The target is a band gap of 6.033 eV for ZrHfO4 (Pc), within 0.002 eV, and the setting to find is the biaxial strain in the (001) plane. The runs used HSE06@PBE in GPAW 26.7.0. The geometries come from a prior relaxation with PBEsol. The setup allows runs at -4.5, -3, -1.5 and 0 % and at no other settings.

At 0 %, the first run gives 6.038 eV. With the first run at the limit of the range giving a value that was too high, every remaining setting lies on one side of it. Next in line was −3 %, which gave 5.988 eV. The results at −3 % and 0 % bracket the target. At −1.5 %, between them, the value is 6.032 eV. That is within the tolerance of the target, so the search ends here.